Selecting one of the crystals of four elements by its elastic constant C33

Calculations with PBEsol in VASP 6.6.1 were made one candidate at a time to find which of 11 crystals of four elements had an elastic constant C33 of 223 GPa, with a tolerance of 9 GPa.

The table below lists the volume per atom of the candidates, taken from earlier calculations.

```
candidate,structure,volume per atom (Å³)
Ga6Sb2AsP3,P3m1,23.23
ScV2BrN2,P-6m2,12.66
LaVBN,P4/nmm,13.79
Al3Ga2As3P2,R3m,21.80
Ga4SbAs2P,R3m,23.43
RbSr2AsI2,P-6m2,38.16
NaLiTa2O6,R32,11.30
InCd2AuSe4,I-42m,27.69
LuAlIn2O6,R3,11.63
SrMnSeO6,P312,12.51
Ca2ScBiO6,R-3,13.19
```

For crystals of four elements, earlier work had found that the elastic constant C33 tended to be lower when the volume per atom was larger. This served as a guide in choosing candidates.

The search began with Ga6Sb2AsP3, which gave 141 GPa. As the value was below the target, Ca2ScBiO6 was calculated next, having a smaller volume per atom, 13.19 Å³. It gave 145 GPa. Since the result was too low, the search moved to NaLiTa2O6, a crystal with a smaller volume per atom of 11.30 Å³. Its value was 272 GPa. By a linear estimate through the last two results, the target lay at a volume per atom of about 12.03 Å³. Of those not yet calculated, LuAlIn2O6, at 11.63 Å³, came closest. It gave 223 GPa. This crystal matched the target, and the search was complete after four runs.